**A target formation energy among crystals that contain tungsten**

The search asks which of 12 crystals that contain tungsten has a formation energy of -0.3646 eV/atom, within 0.0400 eV/atom. The formation energy is calculated with PBE+D3(BJ) in GPAW, one candidate at a time. The following table lists the candidates together with their volume per atom, which earlier calculations had already provided.

| candidate | volume per atom (Å³) |
|---|---|
| Zr2W2Se3S5 (P3m1) | 20.3 |
| NbWSe2S2 (Pm) | 19.2 |
| W2Te3Se (P3m1) | 22.9 |
| Ta2ReWS8 (Pmm2) | 17.8 |
| WP2 (I4/mmm) | 13.3 |
| WMoAs2I2 (Pm) | 22.4 |
| TaWTe4 (Cm) | 24.7 |
| NbWSeS3 (P3m1) | 18.6 |
| W3MoTe4Se4 (Pm) | 22.1 |
| TaW3Te2S6 (P-6m2) | 19.2 |
| NbWMoS6 (P1) | 17.4 |
| W4As3Te2Cl3 (Pm) | 21.4 |

The choice of candidates followed a trend seen in earlier results for crystals that contain tungsten, where a larger volume per atom mostly comes with a higher formation energy. The search begins with NbWSe2S2, and the calculation gives -0.8828 eV/atom. The result is too low. A crystal with a larger volume per atom is chosen next, namely W2Te3Se, with 22.9 Å³, and the calculation gives -0.1842 eV/atom. A straight line through the last two results puts the target at a volume per atom of about 21.9 Å³. Of the candidates left, W3MoTe4Se4 comes closest, with 22.1 Å³, and gives -0.3474 eV/atom. The target is met by W3MoTe4Se4, with -0.3474 eV/atom. This took three runs in all.